## Setting strain along [0001] under uniaxial stress so that VMo2Si2N5 (R3m) has the wanted transverse strain

PET-OMAD-S calculations in UPET 0.3.1 are used to find the strain along [0001] under uniaxial stress at which VMo2Si2N5 (R3m) has a transverse strain of 0.35 %, to within 0.03 %. Calculations can be done at -1.5, -0.75, +0.75 and +1.5 % only.

The first run, at +0.75 %, gives -0.15 %.

The value so far is too low. Since a crystal that is stretched in one direction usually shrinks across it, the next setting is -0.75 %, which gives 0.17 %.

On a straight line through the last two runs, the target falls at about -1.59 %. The run at -1.5 %, closest to that, gives 0.36 %.

This is within the tolerance, so the search ends.

Runs, in the order made:

```
strain (%)	transverse strain (%)
0.75	-0.15
-0.75	0.17
-1.5	0.36
```